**Looking through crystals of space group R3 for a given elastic constant C13**

We have 13 crystals of space group R3 and want one whose elastic constant C13 is 113.8 GPa, give or take 4.0 GPa. We calculate the elastic constant C13 for one candidate after another with PBEsol in VASP.

From earlier calculations we already have the volume per atom of each candidate, and we put them in a table.

| candidate | volume per atom (Å³) |
|---|---|
| MgZn5O6 | 11.86 |
| Co4Si3Ge | 10.89 |
| MgZnGeSnO6 | 10.65 |
| Lu2ScAlO6 | 11.48 |
| AlFeBi2O6 | 11.73 |
| KHgAs3O6 | 19.30 |
| ScAlGa2S6 | 18.42 |
| Y3AlO6 | 12.46 |
| NaHgAs3O6 | 18.72 |
| Hf3Si3N8 | 11.47 |
| LiHgAs3O6 | 18.95 |
| ScAl3O6 | 9.24 |
| LuAl3O6 | 9.48 |

If we look at earlier results for crystals of space group R3, a larger volume per atom mostly comes with a lower elastic constant C13. We choose the next candidate with that in mind.

We begin with Y3AlO6 and get 95.6 GPa. That is too low, so we pick a crystal with a smaller volume per atom: MgZnGeSnO6, at 10.65 Å³, which gives 89.1 GPa. The rule of thumb fails for MgZnGeSnO6, whose result moves away from the target. We note that volume per atom isn't all that counts and keep going. Since we're below the target, we try ScAl3O6, with its smaller volume per atom of 9.24 Å³. It gives 115.8 GPa. So this is the crystal we are looking for, and we stop after three runs.